The goal is to find the biaxial strain in the (001) plane at which the mean nearest-neighbour distance of W2Mo2Se5S3 (Pm) comes to 2.4548 Å, give or take 0.0020 Å. The tool for this is PBE+D3(BJ), run in VASP. Runs were possible at a fixed set of values, namely -2.4, -1.2, 0, +1.2 and +2.4 %.

At −2.4 %, the first calculation yields 2.4409 Å. The result is too low. Basic physics says that stretching a crystal usually moves its atoms apart. This makes −1.2 % the sensible next setting. It returns 2.4479 Å. Following a straight line through the last two points leads to about 0.0 %. The nearest setting on offer is 0 %, and it yields 2.4553 Å. This result is close enough to the target of 2.4548 Å. The search is over after three runs.